We looked among 9 films that contain tellurium for one whose electron affinity came to 3.023 eV, within 0.030 eV, calculating one candidate after another with WC in Quantum ESPRESSO 7.5. The structures used here had first been relaxed with PBE.

Previous calculations supplied the starting point, namely the band gap of each candidate, listed here.

| candidate | crystal structure | film | band gap (eV) |
|---|---|---|---|
| CdPbTeSe(11-20) | R3m | 6.5 Å | 1.57 |
| MgTe(10-10) | wurtzite | 4.0 Å | 2.85 |
| Cd2HgTe3(100) | I-4m2 | 7.1 Å | 1.10 |
| Al2TeC(11-20) | – | 7 Å, Te at the surface | 0.78 |
| Bi2Sb2Te3Se3(010) | Cm | 8.4 Å | 1.08 |
| SnPbTeS(010) | Cm | 4.4 Å | 1.26 |
| Al4TeSeC2(11-20) | – | 7 Å, Se at the surface | 0.90 |
| PtTe2(10-10) | CdI2 type | 3.5 Å | 0.41 |
| MgCd2Te3(11-20) | P3m1 | 9.3 Å | 1.66 |

Among films that contain tellurium, a larger band gap had mostly gone together with a smaller electron affinity in earlier results. The search made use of this.

Al2TeC(11-20) was calculated first. Its electron affinity came to 3.943 eV.

The value was too high, pointing to a larger band gap. The next candidate, MgTe(10-10) with 2.85 eV, gave 3.009 eV.

This was the crystal in question, since its value lay within the tolerance of the target.